The target is a minimum direct gap of 7.98 eV for MgCl2 (CdI2 type). A deviation of up to 0.01 eV is acceptable. We change the biaxial strain in the (0001) plane and calculate with G0W0@PBE in VASP 6.6.1. Keep in mind how the structures were prepared. They were relaxed earlier with r2SCAN+D3(BJ). Keep in mind that only a few settings are available. They are 0, +0.5, +1 and +1.5 %.

At 0 %, the first calculation yields 8.13 eV.

The first run sat at one end of the range of settings, and its result came out too high. That leaves settings on one side only. The next run, at +0.5 %, gives 8.05 eV.

A straight line through the two latest points crosses the target at roughly +0.94 %. So we go to +1 %, the nearest setting. This gives 7.98 eV.

This value lies within the tolerance. The search ends after three runs.

Let us gather all the runs in one place. The table below shows them in the order they were made.

```
strain (%)  minimum direct gap (eV)
0                              8.13
0.5                            8.05
1                              7.98
```